Finding the pressure that gives Mg2TiO4 (spinel) a target volume per atom

The question here is at which pressure the volume per atom of Mg2TiO4 (spinel) reaches 10.04 Å³, within 0.03 Å³, and we answer it with PET-OMAD-S calculations in UPET. The settings open to us are 0, 2.5, 5, 7.5 and 10 GPa, and no runs are possible in between.

A first run at 5 GPa comes out at 10.20 Å³.

Our current value is too high. Physics points the way here: pressure lowers the volume per atom. Following that, we moved to 7.5 GPa and obtained 10.06 Å³.

The result is within the tolerance, which completes the search after two runs.